We want to find, among 17 crystals that contain mercury, a crystal whose mean nearest-neighbour distance is 2.2386 Å, allowing 0.0300 Å. The mean nearest-neighbour distance is calculated for one candidate after another with SevenNet-l3i5 in SevenNet.

For every candidate we already have the mean atomic mass, and the table gives it.

\begin{tabular}{lrr}
\hline
candidate & structure & mean atomic mass (u) \\
\hline
Mn2Ni4HgSi & R-3m & 71.7 \\
Rb3KNiHgO4 & Amm2 & 61.9 \\
Mg5Hg3SeS7 & P3m1 & 64.2 \\
HgSnPb4Te6 & P-3m1 & 159.5 \\
MgHg2SeS2 & P3m1 & 94.8 \\
Lu4MgHgS8 & F-43m & 84.4 \\
HgPbO3 & R32 & 91.2 \\
Mg6CdHgF16 & C2/m & 31.8 \\
ZnHgSe2 & R3m & 106.0 \\
AlInHgSe2O2 & C2 & 76.0 \\
Ta6HgSn & Pm-3 & 175.6 \\
CdHg4Te4Se & I-4 & 150.4 \\
Ni6HgSn & R-3m & 83.9 \\
HgTe & P3\_121 & 164.1 \\
Cd3HgPd3Sn & Pm & 122.0 \\
KHgCl3 & cubic perovskite & 69.2 \\
Ba2CuHgO4 & P4/mmm & 75.3 \\
\hline
\end{tabular}

For crystals that contain mercury, earlier results suggest that where the mean atomic mass is higher, the mean nearest-neighbour distance is mostly larger as well. That points us toward the next candidate.

The first candidate is Ni6HgSn, and its mean nearest-neighbour distance comes out as 2.5398 Å. Since the value is too high, we pick a candidate with a lower mean atomic mass. That is Mg6CdHgF16, at 31.8 u, which yields 2.0344 Å. A straight line through the last two results puts the target at a mean atomic mass of about 52.9 u. Of the remaining candidates, Rb3KNiHgO4 comes nearest (61.9 u), and it gives 2.2537 Å. That matches the target of 2.2386 Å, so this crystal is the one sought.